## Crystals of three elements: search by longitudinal speed of sound

We search 11 crystals of three elements for one with a longitudinal speed of sound of 4.437 km/s, within 0.100 km/s, and calculate each candidate in turn with PBEsol in VASP 6.6.1.

Previous calculations supply the volume per atom for all candidates. We list them here.

```json
[
  {"candidate": "ZnCd2Te3", "structure": "I-4m2", "volume per atom (Å³)": 32.0},
  {"candidate": "Ti2TaB6", "structure": "R-3m", "volume per atom (Å³)": 8.6},
  {"candidate": "TaNbAs4", "structure": "Cm", "volume per atom (Å³)": 17.7},
  {"candidate": "CaMoO4", "structure": "I4_1/amd", "volume per atom (Å³)": 14.8},
  {"candidate": "YNbO4", "structure": "P2_1", "volume per atom (Å³)": 11.8},
  {"candidate": "KLiS", "structure": "P4/nmm", "volume per atom (Å³)": 21.0},
  {"candidate": "ZrPdSi", "structure": "P-62m", "volume per atom (Å³)": 16.1},
  {"candidate": "Pd3PtS4", "structure": "Fmmm", "volume per atom (Å³)": 18.4},
  {"candidate": "Ga4Sb3P", "structure": "Pmm2", "volume per atom (Å³)": 26.2},
  {"candidate": "Li8SnO6", "structure": "P6_3cm", "volume per atom (Å³)": 9.9},
  {"candidate": "B4SbAs3", "structure": "P-43m", "volume per atom (Å³)": 14.7}
]
```

Earlier results for crystals of three elements suggest a rule of thumb. If the volume per atom is larger, the longitudinal speed of sound is mostly lower, and this steers the search.

We begin with TaNbAs4 and obtain a longitudinal speed of sound of 5.561 km/s. We need a lower result, so we take KLiS, with a larger volume per atom of 21.0 Å³. The calculation gives 5.221 km/s. A straight line through the last two results puts the target at a volume per atom of about 28.6 Å³. Of the crystals left, Ga4Sb3P comes nearest, with 26.2 Å³. It gives 4.382 km/s. That makes this crystal the one we want, and we stop here.